For SrCl2 (fluorite), we look for the thickness of a film with (110) faces that brings the minimum direct gap to 5.794 eV, to within 0.010 eV, using HSE06@PBE calculations in GPAW 26.7.0. For the record, r2SCAN was used to relax the crystal structures before these values were calculated. Runs can be done only at 7.3, 12.2, 17.1 and 22 Å, and at no other settings.

The first run, at 17.1 Å, gives 5.854 eV.

This is too high, and the right direction is not yet known. At 12.2 Å, the second run gives 5.799 eV.

That is within tolerance of the target, so the search stops here after two runs.